Finding the share of Ge replaced by Sn at which Si3Ge3N8 (Cc) reaches a target lattice parameter c

In this protocol the share of Ge replaced by Sn is varied until the lattice parameter c of Si3Ge3N8 (Cc), calculated with r2SCAN in the unnamed code, matches 5.7612 Å within 0.0100 Å. Within the present set of calculations, the setting can take only the values 0, 33.3, 66.7, 83.3 and 100 %, and values in between are not accessible.

At 66.7 %, the starting point of the search, the result is 5.9421 Å. Because the value is too high and the direction of the change is not yet known, a second calculation is carried out at 100 %, giving 5.9706 Å.

The direction of the last step proved wrong, so a run on the other side, at 33.3 %, follows. It gives 5.8801 Å. The last step went in the right direction but not far enough, so we continue further to 0 %, which gives 5.7665 Å. That is close enough to the target, so the search stops at this point, having taken four runs.